A search for a target entropy at 298 K of Li2AuSn (F-43m) by adjusting the pressure

Using PBEsol in VASP, we search for the pressure that gives Li2AuSn (F-43m) an entropy at 298 K of 30.6 J/(K·mol of atoms), within 0.3 J/(K·mol of atoms). The choice is limited to 0, 4, 8 and 16 GPa, because runs were possible only at these settings.

The first run, at 0 GPa, gives 33.9 J/(K·mol of atoms). With the first run at the limit of the range and its value too high, only the settings on the far side were left to try. 8 GPa came next and gave 30.4 J/(K·mol of atoms). This meets the target within the tolerance, which ended the search. Exactly 30.6 J/(K·mol of atoms) would lie at about 7.54 GPa, based on interpolation between the runs.